## Finding the right biaxial strain in the (001) plane for a chosen density in SnO (P4/nmm)

The aim is to find the biaxial strain in the (001) plane that gives SnO (P4/nmm) a density of 6.548 g/cm³, within 0.010 g/cm³. This is worked out with a series of calculations using PBE+D3(BJ) in VASP. The choice is limited to the settings that can actually be calculated, namely -1.6, -0.8, 0, +0.8 and +1.6 %.

To begin with, a run at +0.8 % gives 6.331 g/cm³. Physics gives a clear hint here, since stretching a crystal usually lowers its density. As the value so far is too low, the next step is 0 %, which yields 6.396 g/cm³. A straight line through the last two runs reaches the target at about -1.87 %. The nearest available setting is -1.6 %, which gives 6.546 g/cm³. With this result inside the tolerance, the search is complete after three runs.